Among 14 crystals of three elements, which reaches a band gap of 5.808 eV to within 0.200 eV? Calculations with PySCF at the B3LYP level, one crystal at a time, decide it. These calculations use structures relaxed with PBE. Candidates and their mean atomic mass, known beforehand:

\begin{tabular}{lrr}
\hline
candidate & structure & mean atomic mass (u) \\
\hline
AlBN2 & P3m1 & 16.45 \\
SnSiO4 & F-43m & 35.13 \\
Hg3SeS2 & P3m1 & 124.14 \\
Al4As3P & P-43m & 45.46 \\
ScAl3N4 & P-43m & 22.74 \\
Ca3SbAs & Pmm2 & 63.38 \\
SiSnC2 & P-4m2 & 42.70 \\
Ga2AsP & P3m1 & 61.34 \\
Al3AsP2 & P3m1 & 36.30 \\
In2AsP & P3m1 & 83.88 \\
Al2AsP & P3m1 & 39.96 \\
Hg2TeSe & P-4m2 & 151.94 \\
Cd3HgTe4 & Pm & 131.03 \\
Ga3AsP2 & P3m1 & 57.67 \\
\hline
\end{tabular}

Earlier results for crystals of three elements show that those with a higher mean atomic mass mostly have a smaller band gap, which guides the choice. Starting with Ca3SbAs, the band gap comes out as 1.764 eV. Since the value is too low, we pick AlBN2 with its lower mean atomic mass (16.45 u) and obtain 5.899 eV. That is within tolerance. This crystal is the one looked for, and the search ends.